Band gap among crystals of space group P-1

We search 11 crystals of space group P-1 for a band gap of 1.11 eV, within 0.10 eV, calculating one candidate at a time with LDA in SIESTA.

The following table lists the mean atomic mass of each candidate, which is already available.

| candidate | mean atomic mass (u) |
|---|---|
| Zr2HfTiO8 | 45 |
| Hf2SiGeO8 | 49 |
| Pb2SeS | 131 |
| MgZnBr3Cl | 61 |
| MnReS4 | 62 |
| Sn5PbO8 | 66 |
| MoTe4Br | 114 |
| ZrHf2PtS8 | 75 |
| Y2Sc4AlInN8 | 38 |
| HfSiGePbO8 | 51 |
| TaNbW2Si8 | 72 |

For crystals of space group P-1, earlier results indicate that the band gap is mostly smaller where the mean atomic mass is higher. The choice of candidates follows this.

1. Starting with ZrHf2PtS8, the result is 0.27 eV.
2. This is too low, so a crystal with a lower mean atomic mass is next: HfSiGePbO8, with a mean atomic mass of 51 u. It gives 1.04 eV.

This crystal meets the target of 1.11 eV within the tolerance, and the search stops.